Determination of the pressure that gives Sr2ZrTiO6 (P4/mmm) a specified lattice parameter c

To establish the pressure that gives Sr2ZrTiO6 (P4/mmm) a lattice parameter c of 4.0819 Å, within 0.0020 Å, a series of rigid-ion Morse calculations is run in LAMMPS 22 Jul 2025. Calculations are available only at 0, 1.5, 3 and 6 GPa.

A first calculation at 0 GPa yields 4.1043 Å. The value obtained so far is too high. Since pressure usually shortens the lattice parameters, the next setting is 1.5 GPa, which gives 4.0929 Å. A linear estimate from the last two runs places the target at about 2.9 GPa. The run is made at 3 GPa, the nearest available setting, and gives 4.0819 Å. The result meets the target of 4.0819 Å within the tolerance, so the search stops after three runs.